Which of the crystals with the zinc-blende structure has the wanted band gap

I searched 9 crystals with the zinc-blende structure for a band gap of 0.442 eV, allowing 0.050 eV either way, calculating one candidate at a time with WC in FLEUR. Before these calculations, the crystal structures were relaxed with LDA. The mean atomic mass of each candidate was already known. I list it below.

```
candidate,mean atomic mass (u)
SiGe,50.4
InP,72.9
AlP,29.0
CdSe,95.7
ZnSe,72.2
InN,64.4
BP,20.9
InSb,118.3
InAs,94.9
```

Among crystals with the zinc-blende structure, the earlier calculations mostly pair a higher mean atomic mass with a smaller band gap. I applied this rule only to crystals with the zinc-blende structure when choosing the next candidate.

I started with BP, whose band gap came out as 1.120 eV.

Since the result was too high, the next candidate needed a higher mean atomic mass. I chose InN, with 64.4 u, and got 0.000 eV.

The last two results place the target at a mean atomic mass of about 47.2 u on a straight line. Nearest among the remaining crystals is SiGe (50.4 u), which gave 0.443 eV.

With this result within the tolerance, the search is over after three runs, and this is the crystal I was after.